# Target band gap among crystals of space group C2/c that contain oxygen

Target: a band gap of 2.3 eV, within 0.2 eV, among 13 crystals of space group C2/c that contain oxygen. Each candidate is calculated in turn with mBJ in VASP. The crystal structures were relaxed beforehand with r2SCAN. Known values of the mean atomic mass for the candidates:

```
candidate	mean atomic mass (u)
Sc2Ge2O7	32
NaAlSi2O6	20
LuAlSi2O7	34
YTaO4	56
VAg3O4	55
Cu2PbO2	73
LaBiO4	69
Y2Ge2O7	40
CaMgSi2O6	22
Ga2Ge2O7	36
LuTiSi2O7	36
LuYSi2O7	39
Li2ZrO3	26
```

For crystals of space group C2/c that contain oxygen, earlier results show that a higher mean atomic mass mostly goes with a smaller band gap, and the choice of candidates follows this.

The band gap of Sc2Ge2O7, the first candidate, comes out as 5.9 eV.

This is too high, so a crystal with a higher mean atomic mass is next: YTaO4, at 56 u. It gives 5.3 eV.

Too high, so we move to a higher mean atomic mass: Cu2PbO2, with 73 u, gives 0.6 eV.

A straight line through the last two points meets the target at a mean atomic mass of about 67 u, so LaBiO4 (69 u) is next. It gives 2.2 eV.

This is within tolerance of the target, 2.3 eV, so this crystal is the one sought. The search took four runs.